The target is a lattice parameter a of 3.183 Å for WSi2 (I4/mmm), with a tolerance of 0.001 Å. The pressure is varied, and each setting is calculated with r2SCAN in the unnamed code. Only the values 0, 2, 4 and 6 GPa can be sampled in the calculations.

At 0 GPa, the first run gives 3.211 Å. The value is too high at this point. We moved to 4 GPa, since pressure usually shortens the lattice parameters. The new value is 3.192 Å. A linear estimate from the last two runs puts the target near 5.9 GPa. The closest setting is 6 GPa. It gives 3.183 Å. This is within the tolerance of the target. The search ends here.